Finding the biaxial strain in the (001) plane at which Mg2Si (antifluorite) has a given volume per atom

Exercise: at which biaxial strain in the (001) plane does the volume per atom of Mg2Si (antifluorite) reach 20.846 Å³, within 0.040 Å³? We answer this with calculations using r2SCAN in VASP 6.6.1. The allowed settings are -2.25, -1.5, -0.75 and 0 %. We cannot run a calculation at any other setting.

The first run is at -1.5 %. It gives 20.604 Å³. We have a value that is too low. It is known that stretching a crystal usually gives it more volume. This points to -0.75 % as the next setting. That run gives 20.857 Å³.

This is within the tolerance, so the search ends. The exact target of 20.846 Å³ would lie at about -0.783 %, by interpolation between the runs.